At which pressure does Zn3SeS2 (P3m1) have a lattice parameter c of 9.38 Å, to within 0.01 Å? We address this with SevenNet-0 calculations in SevenNet. Runs were possible only at the settings 0, 1.5, 3 and 6 GPa.

A first calculation at 0 GPa returns 9.62 Å. The result so far is too high. It is known that pressure usually shortens the lattice parameters. The next run therefore uses 3 GPa. It gives 9.49 Å. The last two runs suggest, on a straight line, a setting of about 5.5 GPa. The closest available choice is 6 GPa, which gives 9.38 Å. This value meets the target of 9.38 Å within the tolerance. The search is complete.